For GeC (single layer), what share of Ge replaced by Sn gives a band gap of 1.50 eV within 0.05 eV? Calculations with SCAN, done in VASP, will tell us. The structures themselves come from an earlier relaxation with PBEsol, not from the method used for the properties. Keep in mind that the search is limited to the settings 0, 25, 50, 75 and 100 %, because runs can only be carried out at these.

The first run, at 50 %, gives 1.83 eV. The result lies above the target, but from a single run the right direction is unknown. A run at 0 % gives 2.25 eV.

Drawing a straight line through the last two results, we expect the target near 89 %. We take the closest setting we can, 100 %, and get 1.25 eV. Assuming the result changes linearly through the last two runs, the target lies at about 75 %. Using the nearest possible setting, 75 %, we obtain 1.47 eV. This meets the target within the tolerance, and the search stops here. All together, four runs were made.